The question here is which biaxial strain in the (001) plane gives HgZnTe2 (P-4m2) a volume per atom of 31.17 Å³, within 0.02 Å³. It is answered by a series of WC calculations in GPAW 26.7.0. Calculations are available only at the settings 0, +0.5, +1 and +1.5 %.

Starting at 0 %, the calculation produces 30.96 Å³. It is established that stretching a crystal usually gives it more volume. Since the value so far is too low, the search moved to +1 %, where the calculation gave 31.18 Å³. With 31.18 Å³ at +1 %, the target of 31.17 Å³ is reached, and the search is complete after two runs. Between the runs, an interpolated estimate gives about +0.955 % as the setting for exactly 31.17 Å³.